Among 9 crystals of space group C2/m, the search looks for one with a minimum direct gap of 1.7 eV (within 0.1 eV). Each candidate is calculated separately with PBE in VASP 6.6.1. The table below lists the mean atomic mass of each candidate, which was known before the search began.

| candidate | mean atomic mass (u) |
|---|---|
| Mg2HfSn2O8 | 45.58 |
| YScBN3 | 31.12 |
| YGa3N4 | 44.26 |
| Pb6S5O | 118.29 |
| Al2S3 | 30.03 |
| Ge2SnTe3 | 107.80 |
| Sr2TaInO6 | 56.70 |
| YIn3N4 | 61.17 |
| YAl3N4 | 28.23 |

Among crystals of space group C2/m, earlier results suggest that the minimum direct gap mostly falls as the mean atomic mass rises. The search uses this to choose the next candidate.

For the first candidate, YScBN3, the calculation gives 0.7 eV. To bring the result up, the search picks a crystal with a lower mean atomic mass: YAl3N4 (28.23 u). It gives 2.2 eV. That is above the target. The next candidate therefore has a higher mean atomic mass: Al2S3, at 30.03 u, which gives 1.7 eV. With this result the search is complete. It took three runs in total.